Searching among films with (010) faces that contain carbon for a given density of states near the Fermi level

Which of 13 films with (010) faces that contain carbon has a density of states near the Fermi level of 0.381 states/eV per atom, give or take 0.020 states/eV per atom? To answer this, we calculate the density of states near the Fermi level of one candidate after another, using PBEsol in GPAW. Before starting, we gather the mean nearest-neighbour distance of each candidate from earlier calculations in the following table.

```
candidate       crystal structure    film  mean nearest-neighbour distance (Å)
Sc3CoC4(010)                 Immm   8.6 Å                                 1.81
NbVC(010)                  P2_1/m   7.5 Å                                 2.02
Si4GeC(010)                  Imm2   3.7 Å                                 2.21
Ta4WC5(010)                  Immm   8.8 Å                                 2.11
Mo2C(010)                    Pbcn   6.0 Å                                 2.06
TaWC2(010)                   C2/m   6.2 Å                                 2.08
W6C5(010)                    C2/m   9.1 Å                                 2.10
Ge5C3(010)                     Cm   8.4 Å                                 1.87
ZrHfC2(010)                  Pmmn   7.0 Å                                 2.27
MoCS(010)                  Cmc2_1  15.1 Å                                 1.87
ZrTiMo2C4(010)               C2/m   6.2 Å                                 2.05
Ti2CN(010)                   Pmmn   6.4 Å                                 2.07
ZrHf2WC4(010)                C2/m   6.4 Å                                 2.11
```

The choice of candidates is guided by earlier results for films with (010) faces that contain carbon, in which a larger mean nearest-neighbour distance mostly comes with a lower density of states near the Fermi level.

We begin the search with Ta4WC5(010), obtaining a density of states near the Fermi level of 0.479 states/eV per atom.

Because the value is above the target, we look for a larger mean nearest-neighbour distance and take Si4GeC(010) (2.21 Å). Its result is 0.377 states/eV per atom.

This is the crystal we wanted, found after two runs.